Task: find the strain along [010] under uniaxial stress at which the volume per atom of Sn2SeS (Pmm2) reaches 26.44 Å³, within 0.02 Å³. Each run calculates the volume per atom with PET-OMat-S in UPET. The available settings are -1.5, -1, -0.5 and 0 %. Runs at other settings are not possible.

Starting at 0 %, the result is 26.78 Å³.

So far the value is too high. Given that stretching a crystal usually gives it more volume, −0.5 % is run next and produces 26.66 Å³.

From a straight line through the last two results, the target lies near −1.42 %. At −1.5 %, the closest available setting, the result is 26.44 Å³.

That is close enough to 26.44 Å³, and no further runs are made.